**A crystal with a chosen density among crystals of two elements**

Among 10 crystals of two elements, which one has a density of 7.0 g/cm³ to within 0.3 g/cm³? I find out by calculating candidates one by one with RPBE, in GPAW.

The table below gives the known mean atomic mass of all candidates.

\begin{tabular}{lrr}
\hline
candidate & structure & mean atomic mass (u) \\
\hline
NbRu & CsCl type & 96.99 \\
Si5Ge & P3m1 & 35.51 \\
Al5W & P6\_322 & 53.12 \\
LiPt7 & Fm-3m & 171.56 \\
AlFe & CsCl type & 41.41 \\
LiAl3 & I4/mmm & 21.97 \\
LiAl2 & fluorite & 20.30 \\
Cu2O & Pn-3m & 47.70 \\
RuSi2 & fluorite & 52.41 \\
RuAs2 & Pnnm & 83.64 \\
\hline
\end{tabular}

Earlier results for crystals of two elements show that those with a higher mean atomic mass mostly have a higher density, and I use this to guide the choice.

Beginning with Si5Ge, I get 2.8 g/cm³. That is too low, so I turn to a crystal with a higher mean atomic mass: RuAs2, whose mean atomic mass is 83.64 u. It gives 8.0 g/cm³. Since the result lies above the target, I choose a candidate with a lower mean atomic mass. It is Al5W (53.12 u), and the result is 5.6 g/cm³. After three runs, I have not found a suitable crystal. The results and the search rule place the mean atomic mass of the wanted crystal between 53.12 u and 83.64 u, and no candidate left untried lies in that interval. The nearest value I obtained was 8.0 g/cm³, for RuAs2.